Using MACE-MPA-0 in MACE 0.3.16, I calculated the density for one candidate at a time, to find which of 13 crystals of space group Immm that contain selenium reaches 5.315 g/cm³ within 0.100 g/cm³. For all candidates the mean atomic mass was already available, as follows:

| candidate | mean atomic mass (u) |
|---|---|
| Ge2PbSe3 | 98 |
| SiSn3Se8 | 85 |
| Zn5SeS4 | 53 |
| SnPb2TeSe2 | 136 |
| Pb5SeS4 | 124 |
| ZrTiGe2Se8 | 76 |
| BiSbSe3 | 114 |
| Cd5SeS4 | 77 |
| Sn5SeS4 | 80 |
| GaSbSe3 | 86 |
| Hf2SeN2 | 93 |
| NaLiCu2Se2 | 52 |
| Ge5SeS4 | 57 |

To choose the next candidate, I relied on earlier results for crystals of space group Immm that contain selenium: those with a higher mean atomic mass mostly show a higher density.

1. The search began with Zn5SeS4, which gave 5.191 g/cm³.
2. The result being too low, the next candidate was Ge5SeS4, which has a higher mean atomic mass (57 u). It gave 4.557 g/cm³.
3. The result for Ge5SeS4 moved away from the target, against the rule of thumb, so the mean atomic mass is evidently not all that counts. I continued the search nonetheless. As the value was too low, I moved to ZrTiGe2Se8, whose mean atomic mass of 76 u is higher. It gave 5.132 g/cm³.
4. On a straight line through the two latest results, the target corresponds to a mean atomic mass of about 82 u. Among the remaining crystals, Sn5SeS4 is closest at 80 u. It gave 5.177 g/cm³.
5. That is too low, so I took a crystal with a higher mean atomic mass next: GaSbSe3, with a mean atomic mass of 86 u. It gave 5.778 g/cm³.
6. This value is too high. A lower mean atomic mass was called for, so I chose SiSn3Se8, at 85 u, which gave 5.260 g/cm³.

This is the crystal sought. The search took six runs in total.